Which of 12 crystals of four elements has a mean nearest-neighbour distance of 2.09 Å, within 0.03 Å? We compute the mean nearest-neighbour distance one candidate at a time with LDA in VASP.

Known values of the mean atomic mass for the candidates:

```
candidate,structure,mean atomic mass (u)
NaNbBi2O6,P4mm,63
In2CuAsTe2,I-4m2,104
MnZn3Be3Co,P-4m2,42
Ba4Zr3SnO12,Im-3m,57
Mg2SiGeO6,R3,25
MgCdSn2O6,R3,47
TaWSiC,R3m,101
Ba2SbPSe6,Fm-3m,90
Al2Au2PdSb,P-4m2,113
HfTi2Pb3O9,Pmm2,69
Sc6In2CN,Fm-3m,53
CoRuSiGe,Pmn2_1,65
```

Earlier results for crystals of four elements show that those with a higher mean atomic mass mostly have a larger mean nearest-neighbour distance, which guides the choice.

The first candidate is Sc6In2CN, with a mean nearest-neighbour distance of 2.39 Å. Since the value is too high, we pick Mg2SiGeO6 with its lower mean atomic mass (25 u) and obtain 1.84 Å. From a straight line through the last two points, the mean atomic mass should be near 38 u. We choose MnZn3Be3Co, with 42 u, and obtain 2.38 Å. The search ends without a match. The results so far and the search rule put the wanted mean atomic mass between 25 u and 42 u, and no untried candidate falls in that range. The closest result was that of Mg2SiGeO6, at 1.84 Å.